# Target strain normal to the plane for AgHgPd2 (C2/m): search over biaxial strain in the (010) plane

We search for the biaxial strain in the (010) plane that brings the strain normal to the plane of AgHgPd2 (C2/m) to -1.06 %, allowing 0.30 %, using PBE in the unnamed code. Calculations can be done at -2, -1, +1 and +2 % only, which sets the resolution of the answer.

A first run at -1 % yields 1.37 %. Setting +1 % is tried next and gives -1.09 %. The choice follows from the last result being too high, since a crystal that is stretched in a plane usually gets thinner across it. With this, the target is met and the search is complete.